Search among crystals of space group P4/mmm that contain rhodium for a given maximum zone-centre phonon frequency without LO shift

Among 10 crystals of space group P4/mmm that contain rhodium, one with a maximum zone-centre phonon frequency without LO shift of 278.67 cm⁻¹, within 7.00 cm⁻¹, is to be found. Candidates are calculated one at a time with HSE06 in the unnamed plane-wave code. Values of mean nearest-neighbour distance from earlier calculations are given for each candidate in the table below.

| candidate | mean nearest-neighbour distance (Å) |
|---|---|
| GaRh5P | 2.4519 |
| In2Rh | 2.7393 |
| TiAl5Rh | 2.5717 |
| NbAl5Rh4 | 2.5892 |
| Rh2WMo | 2.7184 |
| NbRhIr2 | 2.7322 |
| Al4Ni3Rh | 2.4876 |
| NbCo2Rh | 2.6010 |
| Al3Rh2Ru | 2.5479 |
| Al2CuRh3 | 2.5316 |

The choice was guided by earlier results for crystals of space group P4/mmm that contain rhodium: where the mean nearest-neighbour distance is larger, the maximum zone-centre phonon frequency without LO shift is mostly lower. First candidate: Al4Ni3Rh. Result: 400.24 cm⁻¹. Above target, so the next candidate has a larger mean nearest-neighbour distance: NbCo2Rh at 2.6010 Å, giving 279.95 cm⁻¹. With this, a crystal matching the target of 278.67 cm⁻¹ is identified. The search ends here.